## Finding a target substitution energy among cadmium-doped crystals

The runs below search 13 cadmium-doped crystals for one whose substitution energy is -1.490 eV, allowing 0.200 eV either way. Each run covers one candidate and uses r2SCAN+rVV10 in the unnamed code.

Earlier calculations give the change in volume per atom for every candidate, as shown in the following table.

| candidate | crystal structure | defect | change in volume (%) |
|---|---|---|---|
| In2Si2O7 | Fd-3m | Cd-doped, cell of 44 atoms | 0.53 |
| GaN | zinc blende | Cd-doped, cell of 32 atoms | 2.16 |
| Mg3Sc2Ru | P4/mmm | Cd-doped, cell of 54 atoms | -0.40 |
| InSe | R3m | Cd-doped, cell of 28 atoms | -0.69 |
| In3AgP2Se2 | P-4m2 | Cd-doped, cell of 32 atoms | -0.41 |
| Ge3Sb2Se6 | R3m | Cd-doped, cell of 33 atoms | -0.74 |
| LaYAl2O6 | R32 | Cd-doped, cell of 40 atoms | 4.19 |
| ZnAg2SiO4 | Pc | Cd-doped, cell of 32 atoms | 2.02 |
| AlAs | NiAs type | Cd-doped, cell of 48 atoms | 1.19 |
| CuInS2 | P-4m2 | Cd-doped, cell of 32 atoms | -0.06 |
| SnS2 | CdI2 type | Cd-doped, cell of 27 atoms | -2.84 |
| SnO | P4/nmm | Cd-doped, cell of 32 atoms | -1.77 |
| TiZnO3 | R3c | Cd-doped, cell of 40 atoms | 1.47 |

Among cadmium-doped crystals, earlier results suggest that a larger change in volume per atom mostly goes with a higher substitution energy. The search uses this to choose the next candidate. The search starts with Cd-doped AlAs, whose substitution energy turns out to be 1.194 eV. The last result is too high, so a crystal with a smaller change in volume per atom is next: Cd-doped Ge3Sb2Se6, whose change in volume per atom is -0.74 %. It gives -1.410 eV. This crystal fits the search, and no further candidates are needed.